Using UPET 0.3.1 with PET-OMat-S+D3(BJ), I looked for the biaxial strain in the (10-10) plane at which the mean nearest-neighbour distance of Al3Ga2InN6 (P3m1) came to 1.9072 Å, allowing a deviation of 0.0010 Å. Runs were possible at -2.4, -1.6, -0.8 and 0 % and at no other settings.

Starting at 0 %, I got 1.9236 Å.

With the result too high, I used the fact that stretching a crystal usually moves its atoms apart to pick the side of the next step. -0.8 % gave 1.9153 Å.

The last two runs, joined by a straight line, pointed to about -1.58 %. The closest setting I could use was -1.6 %, and it gave 1.9071 Å.

That was within the tolerance of the target, so the search stopped there.